## Picking one of the sheets that contain selenium by its electron affinity

The task is to find which of 11 sheets that contain selenium has an electron affinity of 5.05 eV, within 0.04 eV. The electron affinity is calculated one candidate at a time with r2SCAN+rVV10 in VASP 6.6.1. The structures were not relaxed with the same method. That step had been done with r2SCAN+D3(BJ) beforehand.

We already have the band gap of each candidate from previous calculations. They are:

| candidate | form | band gap (eV) |
|---|---|---|
| ZrSe3 | 2 layers | 0.7 |
| BiSbTeSe2 | 3 layers | 0.8 |
| HfSeS | single layer | 1.0 |
| GaSe | 3 layers | 1.8 |
| Ga2In4TeSe5 | single layer | 1.5 |
| HfSe2 | 3 layers | 0.9 |
| Nb2SeS3Br4 | 3 layers | 1.5 |
| Zr3Se2S4 | 2 layers | 1.2 |
| ZrHf4Se10 | 2 layers | 0.8 |
| Zr2HfTiSe8 | 2 layers | 0.4 |
| Bi2Se3 | single layer | 1.2 |

Earlier results for sheets that contain selenium show that those with a larger band gap mostly have a smaller electron affinity. That gives a sensible way to choose which candidate to try.

I started with Bi2Se3, which gives 5.00 eV.

That is too low, so the next candidate should have a smaller band gap: HfSe2, with a band gap of 0.9 eV. It gives 5.03 eV.

This crystal is the answer, since its result is within the tolerance of the target.